**Selecting from crystals of space group Pm by their transverse speeds of sound**

Among 10 crystals of space group Pm, the task is to identify a crystal whose transverse speed of sound equals 3.075 km/s within 0.050 km/s. Each candidate in turn is calculated with MACE-MPA-0 in MACE. The following table collects the volume per atom of every candidate, taken from earlier calculations.

| candidate | volume per atom (Å³) |
|---|---|
| TiTaV2O8 | 11.1 |
| TiSbTe2Se2 | 30.8 |
| HfTiMoN3 | 10.7 |
| ZrTaSi2 | 16.4 |
| IrRu2MoO8 | 11.3 |
| Si2GeSn3N8 | 13.8 |
| Al2Ga2Sb3As | 28.3 |
| NiPd2PtSi4 | 14.2 |
| MgZnCd2S3O | 22.0 |
| Ga5In3N8 | 13.1 |

The choice was guided by a trend seen in earlier results for crystals of space group Pm, namely that a larger volume per atom mostly comes with a lower transverse speed of sound.

As a starting point, MgZnCd2S3O is calculated, giving a transverse speed of sound of 2.042 km/s. This is too low, so a crystal with a smaller volume per atom is tried next: IrRu2MoO8, whose volume per atom is 11.3 Å³. It gives 3.086 km/s. The result agrees with the target of 3.075 km/s within the tolerance, and the search among the crystals ends here.